This search finds the biaxial strain in the (010) plane for which the density of Na2CuF4 (P2_1/c) equals 3.65 g/cm³ within 0.01 g/cm³. Calculations: r2SCAN, VASP. The available settings are -1.2, 0, +1.2 and +2.4 %. No other settings can be run.

A first calculation at 0 % returns 3.70 g/cm³.

Because stretching a crystal usually lowers its density, a result that is too high calls for a move toward +2.4 %. That run gives 3.61 g/cm³.

A straight line through the last two runs reaches the target near +1.3 %. The closest available setting is +1.2 %, which gives 3.66 g/cm³.

That matches 3.65 g/cm³ within the tolerance, and the search is done.